**Matching a wanted mean nearest-neighbour distance with one of the crystals that contain oxygen**

The task: among 12 crystals that contain oxygen, find one with a mean nearest-neighbour distance of 2.163 Å, within 0.020 Å. Each candidate takes an r2SCAN calculation in VASP, run one after another.

Each candidate's mean atomic mass is already available:

| candidate | mean atomic mass (u) |
|---|---|
| InCuSi2O6 (R3) | 33 |
| TiRuO3 (Cc) | 39 |
| KNa2TaNb2O9 (Pm) | 40 |
| Ti2SiPbO6 (P4mm) | 43 |
| TaFePb2O6 (Pmm2) | 75 |
| Sr2Ti2Sb2OF2 (I4/mmm) | 63 |
| KAg2AsO4 (I-42m) | 49 |
| LuTaPb2O6 (P4/mmm) | 87 |
| Cs6IClO2 (P-6m2) | 99 |
| Sr3Sn2O7 (Cmcm) | 51 |
| ZnPtO3 (Cmcm) | 62 |
| ZrGeSn2O8 (Cmm2) | 44 |

Earlier results for crystals that contain oxygen show that those with a higher mean atomic mass mostly have a larger mean nearest-neighbour distance. We use this to guide the choice. We start with ZrGeSn2O8. Its mean nearest-neighbour distance comes out as 1.972 Å. The result is below the target, so we move to a higher mean atomic mass. The crystal Sr3Sn2O7, at 51 u, gives 2.157 Å. This is the crystal we were looking for.